Among 13 crystals that contain oxygen, one with a longitudinal speed of sound of 6.830 km/s is sought. The tolerance is 0.050 km/s. Candidates are calculated one after the other with SevenNet-0+D3(BJ) in SevenNet. Earlier calculations give the volume per atom of each candidate. The table lists them.

```
candidate,structure,volume per atom (Å³)
YScTaNbO8,P2,12.3
Zr2HfSiO8,C2/m,11.6
MgZnIn4O8,F-43m,13.0
NbBiO4,P2/c,13.4
Mg2HfSiO6,R3,10.1
NaZr2BiO6,P4/mmm,14.1
Y2TaNbO8,P2,12.4
ScGa2InO6,R3,11.1
Sr2NiSeO6,I4/m,11.8
MgZnGa4O8,F-43m,10.6
CdTiO3,R3c,11.5
Hf2TiSnO8,Immm,12.0
Sr2TaInO6,P4/mmm,13.9
```

Among crystals that contain oxygen, a larger volume per atom mostly goes with a lower longitudinal speed of sound. Earlier results show this. The choice of candidate follows from it.

A first calculation for Y2TaNbO8 gives 5.929 km/s.

The result is too low. Next comes MgZnGa4O8, with a smaller volume per atom of 10.6 Å³. Its value is 6.823 km/s.

It matches the target of 6.830 km/s. The search stops after two runs.